For 8 sheets that contain gallium I look for an ionisation energy of 6.008 eV, allowing 0.050 eV. The ionisation energy is calculated in SIESTA 5.4.2 with LDA, one candidate after another. Before these calculations I relaxed the crystal structures with a different method, PBE+D3(BJ). Earlier calculations give the following values of band gap for the candidates.

```
candidate          form  band gap (eV)
Ga4Te2SeS  single layer           1.52
GaTe           4 layers           0.38
Ga8Se7S    single layer           2.01
GaSe       single layer           1.99
GaS            4 layers           1.64
Ga3Te2Se   single layer           1.57
Ga3Se2S    single layer           2.10
GaGeTe         2 layers           0.43
```

I choose candidates with the help of earlier results for sheets that contain gallium: in these, the band gap and the ionisation energy mostly rise together, so a larger band gap points to a higher ionisation energy.

GaTe comes first and gives 4.758 eV. That is too low, so I turn to a crystal with a larger band gap: GaSe, whose band gap is 1.99 eV. It gives 5.946 eV. A straight line through the last two results puts the target at a band gap of about 2.07 eV. Of the candidates left, Ga3Se2S comes nearest with 2.10 eV, and it gives 6.021 eV. With this result the crystal matches the target, and I stop.